This section determines the biaxial strain in the (100) plane that brings the minimum direct gap of Na3AsS4 (P-42_1c) to 1.40 eV, to within 0.01 eV, using PBE as implemented in GPAW 26.7.0. Calculations are available only at the settings -2.4, -1.2, 0, +1.2 and +2.4 %.

A first calculation at 0 % gives a value of 1.49 eV.

The value is above the target, and one result alone does not indicate the direction to go. A second run at -2.4 % gives 1.40 eV. With 1.40 eV at -2.4 %, the target of 1.40 eV is reached, and the search is complete after two runs.